Goal: find which of 9 crystals of space group I-4m2 comes to a density of states near the Fermi level of 1.1 states/eV per atom, within 0.1 states/eV per atom. I ran WC in SIESTA, one candidate after another. Before these calculations, the structures had been relaxed with PBEsol.

I had the mean atomic mass for every candidate beforehand. Here it is:

| candidate | mean atomic mass (u) |
|---|---|
| RbZrFeAs2 | 76 |
| TiWO4 | 49 |
| FeCo2Ni | 58 |
| LaTaCd2N4 | 75 |
| CoNiPt2 | 127 |
| FeCoPt2 | 126 |
| CoCuPt2 | 128 |
| LaMnRuSi2 | 70 |
| BaSrSi4 | 56 |

I chose the next candidate using a trend from earlier results for crystals of space group I-4m2: where the mean atomic mass is higher, the density of states near the Fermi level is mostly higher as well.

The search starts at BaSrSi4, whose density of states near the Fermi level is 0.3 states/eV per atom. Too low. I moved to FeCoPt2, whose mean atomic mass is higher at 126 u, and got 0.9 states/eV per atom. Since the result is below the target, I picked CoCuPt2, with a higher mean atomic mass of 128 u. Its result is 1.0 states/eV per atom. This is the crystal I was looking for, so the search ends here.